### Adjusting share of In replaced by Bi to set the density of InAu2Pd (P4/mmm)

The aim is to find the share of In replaced by Bi at which the density of InAu2Pd (P4/mmm) equals 14.888 g/cm³ to within 0.030 g/cm³. Calculations were performed with PET-MAD-S 1.6 in UPET 0.3.1. The computed settings are restricted to 0, 25, 50, 75 and 100 %.

Starting at 0 %, the calculation gives 14.577 g/cm³. An end setting was used first and its value is too low. Only one side is left to search, and 25 % comes next, with 14.696 g/cm³. A linear estimate based on the last two runs gives about 65 %. Of the available settings, 75 % is closest. It yields 14.967 g/cm³. The last two results, connected by a straight line, meet the target at about 60 %. At 50 %, the closest available setting, the result is 14.842 g/cm³. Between the adjacent settings 50 % and 75 % the result passes the target of 14.888 g/cm³, but at neither setting is it within the tolerance. The best available setting is 50 % (14.842 g/cm³). Interpolating linearly gives approximately 59 %.